## Density of SrTaNO2 (I4/mcm) as a function of biaxial strain in the (001) plane

We want the biaxial strain in the (001) plane that brings the density of SrTaNO2 (I4/mcm) to 8.38 g/cm³. A deviation of up to 0.03 g/cm³ is accepted. The runs use PBEsol, in VASP 6.6.1. We can only run the calculations at -2.4, -1.2, 0, +1.2 and +2.4 %.

To begin, we take 0 %. This yields 8.14 g/cm³. The current value is too low. It is known that stretching a crystal usually lowers its density. This points towards -2.4 %, which gives 8.44 g/cm³. The target lies between the results at -2.4 % and 0 %. So the next run is at -1.2 %, between the two. It gives 8.29 g/cm³. We stop here with no setting found. Between the neighbours -2.4 % and -1.2 %, the results straddle 8.38 g/cm³. Neither is within the tolerance. -2.4 % is nearest, giving 8.44 g/cm³. A straight line through both results hits the target at around -1.9 %.